**Which of the crystals that contain thallium meets a set effective electron mass**

The target was an effective electron mass of 0.450 mₑ, within 0.020 mₑ, among 14 crystals that contain thallium. Calculations used r2SCAN in the unnamed code, one candidate at a time.

The minimum direct gap of each candidate was known from earlier calculations and is listed below.

\begin{tabular}{lr}
\hline
candidate & minimum direct gap (eV) \\
\hline
TlCu7O4 (C2/m) & 0.767 \\
CsKTl2O2 (P-1) & 1.805 \\
Tl2BiSbTe4 (C2/m) & 0.468 \\
YTlO3 (R32) & 1.751 \\
Y3ZnTlP4 (P-43m) & 2.036 \\
Tl2PbO3 (Cmcm) & 0.437 \\
AlTlAsP (Pmm2) & 0.470 \\
Tl3AsSe2S (Cm) & 0.981 \\
ScZnTlO4 (R3m) & 1.422 \\
Tl2SnCl6 (Fm-3m) & 2.957 \\
TlBiO3 (Pbcm) & 0.599 \\
LiTl2SbI6 (Fm-3m) & 2.413 \\
InTlS2 (I4/mcm) & 1.244 \\
Tl2SiF6 (Fm-3m) & 5.373 \\
\hline
\end{tabular}

For crystals that contain thallium, earlier results indicated that the effective electron mass was mostly larger when the minimum direct gap was larger. Candidates were picked on that basis.

1. Candidate 1, InTlS2, gave an effective electron mass of 0.394 mₑ.
2. Too low. A larger minimum direct gap was sought, and CsKTl2O2, at 1.805 eV, gave 0.459 mₑ.

It matched 0.450 mₑ within the tolerance, which identified it as the crystal looked for. The search took two runs.